The task is to find the biaxial strain in the (10-10) plane that gives TiNbCrN3 (P3m1) a maximum atomic spin moment of 2.248 μB, to within 0.008 μB. The runs use PBEsol in VASP. Calculations are available only at the following settings: 0, +0.75, +1.5 and +2.25 %.

Starting at 0 %, the run gives 2.227 μB. Starting at an extreme setting gave a value below the target. The remaining candidates therefore all lie on one side, and +0.75 % is tried next. The result is 2.267 μB. Neither 0 % nor +0.75 % gives a result within the tolerance, although the target of 2.248 μB falls between them and no setting lies in between. Of the two, +0.75 % comes closer, with 2.267 μB. A straight line through both results meets the target at roughly +0.39 %.